**Matching a wanted mean nearest-neighbour distance within crystals that contain oxygen**

Search over 15 crystals that contain oxygen for a mean nearest-neighbour distance of 2.121 Å, within 0.020 Å. One LDA calculation per candidate, run in GPAW. Already available for all candidates is the mean atomic mass:

| candidate | mean atomic mass (u) |
|---|---|
| Mg2TaAlO6 (P4/mmm) | 35 |
| GeO2 (P6_3/mmc) | 35 |
| Al3GaO6 (R3) | 25 |
| Ba2ZrSnO6 (P4/mmm) | 58 |
| Ba2HfTiO6 (Amm2) | 60 |
| LiNbO2 (P6_3/mmc) | 33 |
| FeO (rock salt) | 36 |
| InPb2SbO6 (P4/mmm) | 75 |
| LaAgO2 (R-3m) | 70 |
| CoPdO2 (R-3m) | 49 |
| LuOF (R-3m) | 70 |
| MgZn3O4 (P-4m2) | 36 |
| CuRhO2 (R-3m) | 50 |
| TiO2 (rutile) | 27 |
| ScNbSi2O8 (I-4m2) | 27 |

In earlier results for crystals that contain oxygen, mean atomic mass and mean nearest-neighbour distance mostly rise together: a higher mean atomic mass goes with a larger mean nearest-neighbour distance. The next candidate is chosen on that basis. First candidate: CoPdO2, mean nearest-neighbour distance 1.894 Å. Too low, so a crystal with a higher mean atomic mass is next: InPb2SbO6 (mean atomic mass 75 u). It gives 2.125 Å. That is within the tolerance around the target of 2.121 Å, so this crystal is the answer. The search took two runs.